## A target minimum direct gap among crystals that contain magnesium

For 9 crystals that contain magnesium, rSCAN calculations in GPAW determine the minimum direct gap one crystal at a time until one matches 2.604 eV within 0.200 eV. We take the crystal structures from relaxations carried out with PBEsol. The mean atomic mass is available in advance for every candidate and appears in the table below.

| candidate | mean atomic mass (u) |
|---|---|
| MgGeN2 (R3m) | 31.24 |
| MgCdTe2 (I-42d) | 97.98 |
| MgZnO2 (P4/mmm) | 30.42 |
| Mg3ZnS4 (Pm-3m) | 33.32 |
| MgCd2SeS2 (Imm2) | 65.37 |
| CaMgO2 (R-3m) | 24.10 |
| MgZnCd2S4 (P3m1) | 55.34 |
| Mg3CdF8 (Cmmm) | 28.11 |
| MgZnSn2O6 (R3) | 42.31 |

The search draws on a trend from earlier results: crystals that contain magnesium with a higher mean atomic mass mostly have a smaller minimum direct gap. We start with CaMgO2, whose minimum direct gap comes out as 5.241 eV. Too high, so we choose MgZnCd2S4, whose mean atomic mass is higher at 55.34 u. Its result is 2.167 eV. A straight line through the last two results puts the target at a mean atomic mass of about 50.90 u. Among the remaining candidates, MgZnSn2O6 comes nearest (42.31 u), and it gives 2.736 eV. That matches the target of 2.604 eV within the tolerance, and the search ends after three runs.